Reaching a wanted shear modulus in BSb (zinc blende) by adjusting the share of Sb replaced by As

The question for BSb (zinc blende) is this: at which share of Sb replaced by As does its shear modulus come to 102 GPa, within 2 GPa? Calculations with PBEsol in VASP 6.6.1 will tell us. The only settings at which we can run the calculation are 0, 25, 50, 75 and 100 %.

The first run, at 25 %, gives 93 GPa. The value is below the target, but from one run alone we cannot tell in which direction to go. A second run at 75 % gives 113 GPa. The straight line through the two most recent runs crosses the target at about 48 %. Taking the closest available setting, 50 %, we find 102 GPa. The result therefore lies close enough to the target of 102 GPa, and we stop after three runs.